## Which of the crystals that contain sulfur comes closest to the target band gap

Our aim was to identify, among 13 crystals that contain sulfur, a crystal with a band gap of 1.138 eV to within 0.100 eV. Each candidate's band gap was calculated in turn with r2SCAN in VASP 6.6.1. As a starting point, the formation energy of each candidate, obtained in earlier calculations, is given in the table below.

| candidate | formation energy (eV/atom) |
|---|---|
| Pb8TeSe3S4 (Pm) | -0.645 |
| Cd3SeS2 (C2/m) | -0.685 |
| Zr2SO (P-6m2) | -2.138 |
| WS3 (P4/ncc) | -0.407 |
| Li2ScInS4 (P222_1) | -1.489 |
| PtS (wurtzite) | -0.048 |
| Ga2SeS2 (Imm2) | -0.767 |
| Li4SeSO8 (P-1) | -1.850 |
| In2GeTe2S2 (Imm2) | -0.276 |
| TlFeAg2S4 (I-4) | -0.299 |
| Ge4TeS3 (R-3m) | -0.082 |
| MgCd4S5 (I-4) | -0.967 |
| Cd3HgTe3S (Pm) | -0.471 |

Since earlier work on crystals that contain sulfur found that a higher formation energy usually accompanies a smaller band gap, the candidates were chosen with this in mind.

The search opened with Ge4TeS3, which gave 0.151 eV. The result was too low. We therefore chose a candidate with a lower formation energy, Cd3HgTe3S with -0.471 eV/atom, and obtained 0.242 eV. This is too low, so we turned next to a crystal with a lower formation energy, namely Ga2SeS2, whose formation energy is -0.767 eV/atom. It gave 1.104 eV. With this result the sought crystal had been found, and no further candidates were examined.